Shear modulus of crystals that contain tin: locating a target value

Which of the 9 crystals that contain tin has a shear modulus of 25.3 GPa, within 2.0 GPa, is found by calculating candidates in turn with WC in SIESTA 5.4.2.

Earlier calculations give the formation energy for each candidate, as listed below.

\begin{tabular}{lrr}
\hline
candidate & structure & formation energy (eV/atom) \\
\hline
MgHgSn2As4 & I-4 & -0.1527 \\
ZnSnSb2 & I-42d & 0.0609 \\
Sn2SeS3 & R-3m & -0.4865 \\
BaSrTiSnO6 & F-43m & -2.8611 \\
PtSn2 & fluorite & -0.4399 \\
SnO2 & rutile & -1.7035 \\
AuSn & NiAs type & -0.1257 \\
Mg3SnSe4 & Pm-3m & -1.0666 \\
Sn2SeO3 & R-3m & -1.2435 \\
\hline
\end{tabular}

In earlier results for crystals that contain tin, the formation energy and the shear modulus mostly move in opposite directions: a higher formation energy, a lower shear modulus. This trend guides the search among the candidates.

The first candidate is BaSrTiSnO6. Its shear modulus comes out at 105.5 GPa. The last result is too high, so the next candidate has a higher formation energy: PtSn2, with -0.4399 eV/atom. It gives 24.0 GPa. This crystal meets the target 25.3 GPa within the tolerance, so it is the one sought. The search ends after two runs.